Calculations with PBEsol in the unnamed code are used to find a suitable biaxial strain in the (001) plane for Cu (fcc). The target is an electron mean free path at 300 K of 40.67 nm. The tolerance is 0.08 nm. Only the settings -2.25, -1.5, -0.75 and 0 % are available for runs.

A first calculation is made at -1.5 %. It returns 41.27 nm. The result lies above the target. The direction of change is not yet known. The next run, at -0.75 %, gives 40.88 nm. Fitting a straight line to the last two runs gives an estimate of -0.35 %. The run is made at 0 %, the nearest available setting. The result is 40.49 nm. The search ends without a match. The settings -0.75 % and 0 % are adjacent, and their results bracket the target of 40.67 nm. Neither is close enough. The nearest result is 40.49 nm, from 0 %. Interpolating linearly between them gives about -0.35 %.